### Finding the biaxial strain in the (0001) plane that gives GeO2 (P3_121) a chosen minimum optical phonon frequency

We asked at which biaxial strain in the (0001) plane the minimum optical phonon frequency of GeO2 (P3_121) reaches 111.88 cm⁻¹, to within 0.80 cm⁻¹, and answered this with PET-OMAD-S calculations in UPET. Runs could be performed only at -3, -1.5, 0, +1.5 and +3 %.

A first run at 0 % gives 113.53 cm⁻¹. This is too high, and a single run does not show in which direction to move, so a second run was made at +3 %. It gives 106.74 cm⁻¹. Now the target is enclosed by the runs at 0 % and +3 %, and the next run is placed between them, at +1.5 %. It gives 111.58 cm⁻¹. This is within the tolerance of the target, and the search ends here.

All of the runs described in this section are summarized below, in the sequence in which they were performed.

```
strain (%),min. optical phonon at Γ (cm⁻¹)
0,113.53
3,106.74
1.5,111.58
```